## Dependence of the density of NaInO (P4/mmm) on biaxial strain in the (001) plane

This section determines the biaxial strain in the (001) plane for which the density of NaInO (P4/mmm) is 5.159 g/cm³ within 0.020 g/cm³. All runs use PET-OMAD-S in UPET 0.3.1. Runs are available at -2.4, -1.2, 0, +1.2 and +2.4 % and at no intermediate or further settings.

The first calculation is done at 0 % and gives 5.093 g/cm³. The result so far is too low. Since stretching a crystal usually lowers its density, the next run used -2.4 %, which gave 5.319 g/cm³. From the last two runs, a linear estimate gives roughly -0.7 %. The next run is therefore at -1.2 %, the nearest possible setting, and gives 5.205 g/cm³. The target of 5.159 g/cm³ lies between the results for -1.2 % and 0 %, which are neighbouring settings, but neither result is within the tolerance. The closest is -1.2 %, with 5.205 g/cm³. A straight line between the two results reaches the target at about -0.7 %.